Screening of crystals that contain bismuth for a target formation energy

It is to be found which of 16 crystals that contain bismuth reaches a formation energy of -1.295 eV/atom to within 0.100 eV/atom. For this, SevenNet-l3i5 calculations in SevenNet are run on one candidate at a time. The volume per atom of each candidate, as known from earlier calculations, is listed in the following table.

| candidate | structure | volume per atom (Å³) |
|---|---|---|
| LiNb2BiO6 | P4/mmm | 13.22 |
| Mn3Ni3BiP2 | P-6 | 13.44 |
| CdBiO3 | R3 | 15.15 |
| Li2BiSbTe4 | Pmma | 29.99 |
| LiHf2BiO6 | P4/mmm | 13.68 |
| Ga4BiN3 | P-4m2 | 15.79 |
| AlBBiAs | P3m1 | 22.71 |
| InBi | zinc blende | 40.33 |
| YPb2BiO6 | Fm-3m | 16.01 |
| AlRuBi2O6 | R-3 | 11.88 |
| Ge2Bi2Te4S | Cm | 33.55 |
| MnCoBi2Sb2 | Pm | 23.25 |
| SrCuBiO3 | Cmcm | 16.17 |
| NaHf2BiO6 | Fm-3m | 13.88 |
| CsZr2BiO6 | P4/mmm | 15.02 |
| Al2BiP | R-3m | 21.40 |

Among crystals that contain bismuth, a larger volume per atom has mostly been found together with a higher formation energy in earlier results. The choice of the next candidate is guided by this. A first calculation was made for AlBBiAs, giving 0.269 eV/atom. Since the result was too high, AlRuBi2O6 was chosen next for its smaller volume per atom of 11.88 Å³. A value of -1.477 eV/atom was obtained. A straight line through the last two results puts the target at a volume per atom of about 13.01 Å³. Of the remaining candidates, LiNb2BiO6 comes nearest (13.22 Å³), and it gave -1.973 eV/atom. Contrary to the rule of thumb, LiNb2BiO6 gave a value further from the target, which shows that the volume per atom does not decide the matter alone. The search was then continued. Since the result was too low, SrCuBiO3 was chosen next for its larger volume per atom of 16.17 Å³. A value of -1.325 eV/atom was obtained. The target of -1.295 eV/atom is met by this crystal, so the search is ended here.